The question was at which biaxial strain in the (10-10) plane the mean nearest-neighbour distance of Li2WGeO6 (R-3) reaches 1.9092 Å, within 0.0008 Å. I answered it with LDA calculations in SIESTA. The setup allows runs at 0, +1.2, +2.4 and +3.6 %, but not at any other setting.

Starting at 0 %, the calculation gave 1.9019 Å. With the current value too low, and given that stretching a crystal usually moves its atoms apart, the sensible next step was +2.4 %. It produced 1.9135 Å.

Going by a straight line through the last two points, about +1.5 % should hit the target. The nearest setting, +1.2 %, gave 1.9089 Å. With that, the target of 1.9092 Å is met within the tolerance, and the search is done.

The table that follows lists the same runs again, in the order in which they were made.

| strain (%) | mean nearest-neighbour distance (Å) |
|---|---|
| 0 | 1.9019 |
| 2.4 | 1.9135 |
| 1.2 | 1.9089 |